## Finding the strain along [0001] under uniaxial stress that gives AlAs (wurtzite) a desired density

For AlAs (wurtzite), the strain along [0001] under uniaxial stress is sought at which its density comes to 3.657 g/cm³, within 0.005 g/cm³, by means of rSCAN calculations performed with VASP 6.6.1. Calculations are available only at -2, -1, 0, +1 and +2 %, so the answer can be given only in terms of these settings.

The first run, at +1 %, gives 3.678 g/cm³. The value obtained so far is too high, and since stretching a crystal usually lowers its density, the next run was placed at +2 %, which gave 3.654 g/cm³. This falls within the tolerance around the target of 3.657 g/cm³, so the search closes after two runs.